I looked for a crystal among 9 crystals of space group P4/mmm with a band gap of 1.27 eV within 0.06 eV, calculating one candidate at a time with OFR2 in VASP. Earlier calculations already give the formation energy of every candidate. They are listed below.

```
candidate  formation energy (eV/atom)
LuAl2BiO6                       -2.64
NiAuSn4                         -0.11
NaMg4As2P                       -0.60
KSrTi2O6                        -2.86
KMg4As2P                        -0.69
Zr2TiAl                         -0.20
Zr2TiZn                         -0.12
RbMg4As2P                       -0.71
CsMg4As2P                       -0.73
```

Among crystals of space group P4/mmm, a higher formation energy has mostly gone with a smaller band gap in earlier results. That guided the choice here. I started with NaMg4As2P. Its band gap comes out as 0.85 eV. Below the target. CsMg4As2P has a lower formation energy, -0.73 eV/atom, and gives 1.42 eV. That is too high, so the next candidate has a higher formation energy: KMg4As2P, at -0.69 eV/atom. It gives 1.26 eV. That meets the target of 1.27 eV, and the search stops after three runs.